## Co3PtSi3Ge (R3): setting the in-plane stress by changing the biaxial strain in the (0001) plane

At which biaxial strain in the (0001) plane does the in-plane stress of Co3PtSi3Ge (R3) reach -4.2 GPa, within 0.7 GPa? Calculations with PBE in VASP answer this. Only the values -2.4, -1.2, +1.2 and +2.4 % can be sampled in the calculations.

The starting point is -2.4 %. It gives -7.8 GPa. The value so far is too low. We know that more stretching needs more tensile stress. The next run therefore used +1.2 %. It gave 3.4 GPa. The last two runs, joined by a straight line, point to about -1.2 %. At -1.2 %, the nearest available setting, the result is -3.8 GPa. This is within the tolerance of the target. The search ends here.